### Lattice parameter a of NbC (WC type) as a function of share of Nb replaced by Ta

This search determines the share of Nb replaced by Ta that gives NbC (WC type) a lattice parameter a of 3.0582 Å within 0.0010 Å. Each run is a PET-MAD-S 1.6 calculation in UPET. No runs can be made at settings other than 0, 33.3, 66.7 and 100 %.

A first run at 0 % yields 3.0780 Å.

The first run used the setting at one end of the range. Its value was too high. Only settings on one side are left, so 66.7 % is next. It gives 3.0649 Å.

Moving further in the same direction to 100 % gives 3.0576 Å.

The result lies close enough to the target of 3.0582 Å, so no further run is needed.

Interpolated between the runs, the setting for exactly 3.0582 Å is about 97.3 %.